## Screening films that contain phosphorus for a given ionisation energy

Question: which of 9 films that contain phosphorus reaches an ionisation energy of 5.074 eV, within 0.030 eV? Candidates are taken one by one and calculated with LDA in the unnamed plane-wave code.

For each candidate, the mean nearest-neighbour distance is already available from earlier work. The table lists them.

```
candidate	crystal structure	film	mean nearest-neighbour distance (Å)
BP(11-20)	wurtzite	4.7 Å	1.88
Ga3AsP2(11-20)	P3m1	7.7 Å	2.33
In3Sb2P(110)	–	14 Å, P at the surface	2.67
Al2Ga2As3P(11-20)	R3m	9.8 Å	2.38
AlInP2(11-20)	R3m	9.9 Å	2.39
Al2GaP3(11-20)	P3m1	5.8 Å	2.32
Ga2SbP(11-20)	–	8 Å, P at the surface	2.39
Ga2In3As2P3(010)	Imm2	4.0 Å	2.39
InP(10-10)	wurtzite	7.1 Å	2.47
```

Earlier results for films that contain phosphorus show that those with a larger mean nearest-neighbour distance mostly have a lower ionisation energy. This guides the choice of the next candidate.

Candidate 1 is AlInP2(11-20). The calculation gives 5.588 eV.

Too high, so a larger mean nearest-neighbour distance is wanted next. In3Sb2P(110), with 2.67 Å, gives 4.866 eV.

The value falls short, so the next choice is InP(10-10), with a smaller mean nearest-neighbour distance of 2.47 Å. It comes out at 5.332 eV.

Summary after three runs: the wanted crystal should have a mean nearest-neighbour distance somewhere between 2.47 Å and 2.67 Å, going by the results and the rule behind the search. The untried candidates all lie outside this range, so the search ends here. The closest value obtained was 4.866 eV, for In3Sb2P(110).